Target for this search: a minimum direct gap of 3.64 eV for ZnSe (zinc blende), within 0.01 eV, set by choosing the thickness of a film with (110) faces. The runs are done with PBE0@PBE in GPAW 26.7.0. Before these calculations, all structures were relaxed with PBEsol. The available settings are 6, 8, 10 and 12 Å, and runs at settings in between are not possible.

Starting at 6 Å, the calculation gives 3.68 eV. Starting from an end setting gave a result that is too high. The search therefore proceeds in the one direction left open, to 10 Å, where the result is 3.53 eV. The target lies between the results at 6 Å and 10 Å, so the next run is at 8 Å, in between. It gives 3.64 eV. That is close enough to 3.64 eV, and the search stops after three runs.